Which of 14 crystals that contain indium has a band gap of 4.3 eV, within 0.2 eV? To answer this, the band gap is computed with HSE06, using VASP, for one candidate at a time. Before these calculations, the structures had been relaxed with PBEsol.

The mean atomic mass of each candidate is already known and is listed in the table below.

| candidate | mean atomic mass (u) |
|---|---|
| AlInAs2 (Pmc2_1) | 72.91 |
| AlGaIn2P4 (Pmm2) | 56.28 |
| InAgTeSe (P1) | 107.32 |
| Gd3InN (Pm-3m) | 120.12 |
| GaInSbN (P3m1) | 80.08 |
| Al2GaInSe5S (Pm) | 66.54 |
| GaIn3P4 (R3m) | 67.26 |
| ScAlGa4In2O12 (P1) | 38.62 |
| ScInO3 (C2/m) | 41.55 |
| ScInO3 (R3c) | 41.55 |
| GaInO3 (P6_3/mmc) | 46.51 |
| Al2InN3 (I-4m2) | 35.13 |
| In5SbAs2P2 (R3m) | 90.77 |
| Y4ScInN6 (P-6m2) | 49.95 |

Earlier results for crystals that contain indium indicate that the mean atomic mass and the band gap mostly move in opposite directions. Candidates with a higher mean atomic mass are therefore expected to have a smaller band gap.

For the first candidate, InAgTeSe, the calculated band gap is 0.0 eV. The result lies below the target, so the search turns to ScAlGa4In2O12, whose mean atomic mass of 38.62 u is lower. Its calculated value is 4.2 eV. This is close enough to the target of 4.3 eV, and the search among the crystals ends here.